**Matching a target maximum zone-centre phonon frequency without LO shift within crystals that contain nitrogen**

I looked for a crystal among 14 crystals that contain nitrogen whose maximum zone-centre phonon frequency without LO shift is 623.93 cm⁻¹, allowing 10.00 cm⁻¹ either way, using r2SCAN in the unnamed code on one candidate at a time.

Below is the mean nearest-neighbour distance of each candidate, taken from earlier calculations.

| candidate | structure | mean nearest-neighbour distance (Å) |
|---|---|---|
| ZrTaN2 | P-6m2 | 2.22 |
| HfCdN2 | I4_1/amd | 2.22 |
| AlIn2N3 | P3m1 | 2.03 |
| La4N3F3 | P2/m | 2.43 |
| TiMoN | P3m1 | 2.08 |
| Ga2In5N7 | R3m | 2.07 |
| Ti2Mo2CN | I-4m2 | 2.02 |
| AlCdNO | Pmc2_1 | 1.92 |
| ScInN2 | P4/mmm | 2.28 |
| ScIn3N4 | P-43m | 2.13 |
| YSc2N3 | C2/m | 2.28 |
| ScTiN2 | R-3m | 2.16 |
| HfGe2N4 | R3m | 1.97 |
| VW2N3 | P-6m2 | 2.14 |

In earlier results for crystals that contain nitrogen, the mean nearest-neighbour distance and the maximum zone-centre phonon frequency without LO shift mostly move in opposite directions, with a larger mean nearest-neighbour distance usually meaning a lower maximum zone-centre phonon frequency without LO shift. This guides my choice.

1. My first calculation is for ScInN2. The result is 527.56 cm⁻¹.
2. To bring the value up I go to a smaller mean nearest-neighbour distance: VW2N3 at 2.14 Å gives 565.46 cm⁻¹.
3. Going by a straight line through the last two results, the target lies near a mean nearest-neighbour distance of 1.92 Å. The closest remaining candidate is AlCdNO, at 1.92 Å, which gives 741.42 cm⁻¹.
4. The last two results define a straight line that reaches the target at a mean nearest-neighbour distance of about 2.07 Å. Of the candidates not yet calculated, Ga2In5N7 (2.07 Å) is closest, and its result is 684.34 cm⁻¹.
5. To bring the value down I go to a larger mean nearest-neighbour distance: ScIn3N4 at 2.13 Å gives 617.56 cm⁻¹.

That matches the target of 623.93 cm⁻¹, so the search ends here after five runs.